Among 13 crystals of four elements, we look for an elastic constant C13 of 39 GPa within 3 GPa, calculating one candidate after another with PBEsol in VASP 6.6.1. For each candidate, the mean nearest-neighbour distance is known from earlier calculations and is shown below.

| candidate | structure | mean nearest-neighbour distance (Å) |
|---|---|---|
| AlGaAu2O4 | R-3m | 1.9919 |
| CaLaAlO4 | I4mm | 2.0419 |
| HfTiCO | P4/mmm | 2.1861 |
| Li2CdSiS4 | I-42m | 2.2507 |
| GaIn2Te2Se | P3m1 | 2.9348 |
| In2CdSiAs4 | I-42m | 2.4703 |
| Cd6TeSe3S2 | P31m | 2.5903 |
| Zn2AlAuTe4 | I-42m | 2.6424 |
| Al2Ga3InN6 | R3 | 1.9295 |
| LiIn3Sb2Te2 | P-4m2 | 2.7751 |
| Al6Sb3As2P | P3m1 | 2.5120 |
| Na2MoSnO6 | R-3 | 2.0117 |
| MgZn2BeS4 | R3m | 2.2495 |

Candidates are chosen using a trend seen in earlier results for crystals of four elements. Those with a larger mean nearest-neighbour distance mostly show a lower elastic constant C13.

The first result, for In2CdSiAs4, is 49 GPa. Since the value is above the target, we turn to Cd6TeSe3S2, with a larger mean nearest-neighbour distance of 2.5903 Å. It returns 38 GPa. That meets the target of 39 GPa within the tolerance. The search ends here, after two runs.